The question was which of 13 crystals of four elements comes to a minimum direct gap of 2.297 eV, within 0.200 eV. I calculated the minimum direct gap one candidate at a time with PBE0 in VASP 6.6.1. For the structures, I took the ones previously relaxed with PBEsol.

I started from the known mean atomic mass of each candidate, listed in the table below.

```
candidate    structure  mean atomic mass (u)
ScGa2InO6           R3                  39.5
GaIn2Cu3Se6      P-4m2                  80.3
HfTiPb2O6         Pmm2                  73.7
AlGa4As4N        I-4m2                  62.0
Sr2TiSnO6       P4/mmm                  43.8
ZnCdTeSe          P3m1                  96.1
Li4VInO6            Cm                  24.1
NbSn2SbO6         Amm2                  54.8
GaInSbAs          Pmm2                  95.3
Al2In3P4N          R3m                  53.6
In6SbAsP4           Cm                  84.1
MgSc4CdSe8       F-43m                  67.7
KHf2BiO6        P4/mmm                  70.1
```

In earlier results for crystals of four elements, the ones with a higher mean atomic mass mostly have a smaller minimum direct gap, so I picked candidates with that in mind.

My first choice was KHf2BiO6, and its minimum direct gap turned out to be 4.847 eV. Since the result was above the target, I moved to ZnCdTeSe, with a higher mean atomic mass of 96.1 u, and got 2.340 eV. That makes this crystal the one being looked for, and the search stops here.